The task is to pick out, among 9 crystals that contain mercury, one with a density of states near the Fermi level of 0.89 states/eV per atom, within 0.02 states/eV per atom. Each candidate is calculated in turn with PBEsol in GPAW. Earlier calculations already provide the mean nearest-neighbour distance of each candidate, listed in the table below.

```
candidate     structure  mean nearest-neighbour distance (Å)
YHg           rock salt                                 3.03
Hg2TeS           P4/mmm                                 2.87
AlHg3            I4/mmm                                 2.99
ZnHgSeO            P3m1                                 2.23
HgSnB2C          Pmn2_1                                 2.00
GaHgRe2          P4/mmm                                 2.66
CaHgBi     half-Heusler                                 3.10
BaHg2P2          I4/mmm                                 2.71
NaScInHg         P4/nmm                                 3.03
```

For crystals that contain mercury, previous calculations show that those with a larger mean nearest-neighbour distance usually also have a higher density of states near the Fermi level, and the search makes use of this trend.

For YHg, the first crystal tried, the result is 1.26 states/eV per atom. Being too high, the result points towards a smaller mean nearest-neighbour distance, so GaHgRe2 is tried next. Its mean nearest-neighbour distance is 2.66 Å, and it yields 0.90 states/eV per atom. That falls inside the tolerance, so this is the crystal the search set out to find.